Which of the films that contain carbon has the target electron affinity?

Among 9 films that contain carbon, we want one whose electron affinity comes to 3.97 eV, within 0.09 eV. Calculations run one candidate at a time with HSE06 in VASP. We took structures that had already been relaxed with PBE. The table below lists the band gap for each candidate, taken from earlier calculations.

| candidate | crystal structure | film | band gap (eV) |
|---|---|---|---|
| Al2CO(100) | Ima2 | 7.9 Å | 1.2 |
| SiGe2C3(010) | Cm | 6.4 Å | 0.7 |
| Rb2PdC2(11-20) | P-3m1 | 10.9 Å | 1.7 |
| BaCd2TeC(11-20) | P3m1 | 8.8 Å | 1.2 |
| TiC(110) | zinc blende | 11.7 Å | 0.8 |
| TiSiC2(11-20) | P3m1 | 4.8 Å | 0.5 |
| HfC(110) | zinc blende | 14.3 Å | 0.8 |
| SnC(11-20) | wurtzite | 7.2 Å, H-capped | 3.4 |
| Si5SnC6(10-10) | P31m | 14.3 Å | 2.6 |

In earlier results for films that contain carbon, the ones whose band gap is larger mostly have an electron affinity that is smaller, so the band gap is a useful guide here.

To start, we calculate TiC(110) and get 3.09 eV.

That is too low, so a crystal with a smaller band gap is next: TiSiC2(11-20), whose band gap is 0.5 eV. It gives 3.95 eV.

The calculation for TiSiC2(11-20) gives 3.95 eV and meets the target. The search took two runs.